Searching among crystals that contain germanium for a chosen band gap

Calculations with G0W0@r2SCAN in VASP, made one candidate at a time, are used to find which of 13 crystals that contain germanium reaches a band gap of 0.892 eV, within 0.200 eV. Before any of these values were calculated, the structures were relaxed using HSE06.

The candidates and their known values of mean atomic mass are these:

```json
[
  {"candidate": "SiGe (P-3m1)", "mean atomic mass (u)": 50.4},
  {"candidate": "HfGeN2O (Cc)", "mean atomic mass (u)": 59.0},
  {"candidate": "GePbTe2 (Pm)", "mean atomic mass (u)": 133.8},
  {"candidate": "Mg3BeGe4P8 (C2)", "mean atomic mass (u)": 38.8},
  {"candidate": "Ti2NiPtGe2 (P-4m2)", "mean atomic mass (u)": 82.5},
  {"candidate": "Si3Ge3N8 (R3)", "mean atomic mass (u)": 29.6},
  {"candidate": "SiGe5N8 (Pm)", "mean atomic mass (u)": 35.9},
  {"candidate": "Si3Ge3N8 (C2)", "mean atomic mass (u)": 29.6},
  {"candidate": "ZnGeO3 (R-3)", "mean atomic mass (u)": 37.2},
  {"candidate": "TiPtGe (half-Heusler)", "mean atomic mass (u)": 105.2},
  {"candidate": "Zr2SiGeO8 (I-4m2)", "mean atomic mass (u)": 34.3},
  {"candidate": "MgBe3Ge4P8 (C2)", "mean atomic mass (u)": 36.9},
  {"candidate": "Ge2TeSe (R3m)", "mean atomic mass (u)": 88.0}
]
```

Earlier results for crystals that contain germanium show that those with a higher mean atomic mass mostly have a smaller band gap, which helps to guide the choice. The first candidate is Ge2TeSe, with a band gap of 0.583 eV. To bring the value up, the next choice has a lower mean atomic mass: HfGeN2O, at 59.0 u, giving 4.910 eV. Joining the last two results with a straight line gives a mean atomic mass of about 85.9 u for the target, and among the remaining crystals Ti2NiPtGe2 (82.5 u) lies nearest. Its result is 0.793 eV. This crystal is the one the search set out to find.